Goal: find the biaxial strain in the (001) plane at which the volume per atom of H2C7S6 (P-1) equals 14.700 Å³ to within 0.030 Å³. Method: r2SCAN+D3(BJ) calculations in the unnamed plane-wave code. For this question, the set of allowed settings is fixed: -3, -2, -1 and 0 %.

We start at -2 %. The result is 14.775 Å³.
The next run uses -3 % and gives 14.633 Å³. This choice follows from two facts: the value so far is too high, and stretching a crystal usually gives it more volume.
Settings -3 % and -2 % bracket the target of 14.700 Å³, yet both results lie outside the tolerance, and no setting exists between them. The best available result is therefore 14.633 Å³, obtained with -3 %. Drawing a straight line between the two results gives about -2.5 % as the point where the target would be reached.